Biaxial strain in its plane required for a target film height in CdI2 (single layer)

The biaxial strain in its plane at which CdI2 (single layer) has a film height of 3.353 Å (tolerance 0.004 Å) is determined from a series of PET-OMat-S calculations with UPET. Calculations are available only at 0, +0.75, +1.5 and +2.25 %.

The first run, at 0 %, gives 3.440 Å. Run 1 was placed at a boundary setting and returned a value above the target. All remaining candidates lie on one side of it. The next run, at +0.75 %, returned 3.412 Å.

A straight line through the last two runs reaches the target at about +2.33 %. The nearest available setting is +2.25 %, which gives 3.356 Å. This satisfies the tolerance for the target value 3.353 Å, and the search ends after three runs.